### Biaxial strain in the (001) plane and the mean nearest-neighbour distance of Y2AlSi2 (Immm)

At which biaxial strain in the (001) plane does the mean nearest-neighbour distance of Y2AlSi2 (Immm) equal 2.7136 Å, within 0.0020 Å? The question is answered by PET-OMat-S calculations in UPET. The admissible settings for a run are limited to -0.75, 0, +0.75 and +1.5 %.

A first calculation at -0.75 % gives a value of 2.6771 Å.

At this stage the result was too low. It is known that stretching a crystal usually moves its atoms apart. Accordingly, the search moved to 0 %, where the calculated value was 2.6903 Å.

Drawing a straight line through the two latest results gives about +1.32 % for the target. The run is made at +1.5 %, the nearest available setting, and yields 2.7129 Å.

As this is within the tolerance of the target value, no further runs were made. The search required three runs.